Biaxial strain in the (001) plane needed for a chosen volume per atom in GeS2 (P4_2/nmc)

Question: at which biaxial strain in the (001) plane does the volume per atom of GeS2 (P4_2/nmc) reach 20.66 Å³, within 0.06 Å³? We answer this with PBE+D3(BJ) calculations in VASP 6.6.1. Runs are only possible at -4.5, -3, -1.5 and 0 %.

The search begins at -1.5 %, with a result of 21.50 Å³. The search stands at a value that is too high. It is known that stretching a crystal usually gives it more volume. Following that, the next setting is -4.5 %. It gives 20.70 Å³. This value is close enough to the target of 20.66 Å³. The search took two runs.